Selecting from crystals that contain oxygen by mean nearest-neighbour distance

Among 16 crystals that contain oxygen, we looked for a mean nearest-neighbour distance of 1.791 Å, within 0.020 Å. The mean nearest-neighbour distance was computed with PBEsol in VASP for one candidate at a time. The table lists the mean atomic mass of each candidate, which was already known.

```
candidate   structure  mean atomic mass (u)
Zr4Al2CO        P-31m                    56
K2HBrO         P2_1/m                    35
TaNbSb2O10         Pm                    48
Gd2O3            Ia-3                    72
Zr2HfSiO8       I-42m                    43
Na2HgSiO4      C222_1                    42
Al2Ag2S3O          C2                    48
NaClO3         P2_1/m                    21
VO          rock salt                    33
ZrGe2SnO6      P4/mmm                    45
HfSnO3           Pnma                    69
Zn3CdO4            Cm                    47
ScTaO4             Pc                    48
Sr3Zr2O7       I4/mmm                    46
K2TaNbO6         P4mm                    45
Mn2SeO          P-4m2                    51
```

The choice of candidates followed a trend from earlier results for crystals that contain oxygen. In these, the mean atomic mass and the mean nearest-neighbour distance mostly rise together.

The first calculation, for Al2Ag2S3O, gives 2.102 Å. The result exceeds the target. VO, with its lower mean atomic mass of 33 u, gives 2.065 Å. The value is too high. The next candidate, NaClO3, has a lower mean atomic mass of 21 u and gives 1.689 Å. The search ended without a match. From the results so far and the search rule, the wanted crystal should have a mean atomic mass between 21 u and 33 u. None of the untried candidates lies in this range. The closest result was that of NaClO3, with 1.689 Å.